## Search over the strain along [0001] under uniaxial stress for a target volume per atom of Ti4WC5 (R-3m)

For Ti4WC5 (R-3m), the strain along [0001] under uniaxial stress giving a volume per atom of 9.569 Å³ (within 0.007 Å³) is determined by a series of GFN1-xTB runs in tblite 0.8.0. No settings other than -1, 0, +1 and +2 % were considered in the runs.

A first run at +2 % gives 9.618 Å³. So far the value is too high. 0 % is tried next, since stretching a crystal usually gives it more volume. It gives 9.530 Å³. A linear estimate from the last two runs places the target at about +0.9 %, so the nearest available setting, +1 %, is used. It gives 9.574 Å³. The target of 9.569 Å³ is met within the tolerance, and the search is stopped.